The search described below seeks the strain along [100] under uniaxial stress at which Ta2O5 (Pbam) has a transverse strain of 0.66 %, within 0.06 %, with every run done with r2SCAN in VASP. Runs are available at -2, -1, +1 and +2 % and at no other settings, which means the setting in question can only be one of these.

Starting at +1 %, the calculation gives −0.22 %. It is known that a crystal that is stretched in one direction usually shrinks across it. With the current value too low, this pointed the search toward −2 %, and the run there gave 0.68 %. Since the value is within the tolerance, the search ends at this run, having used two runs in total. Between the runs, a value of exactly 0.66 % would correspond to about −1.93 %.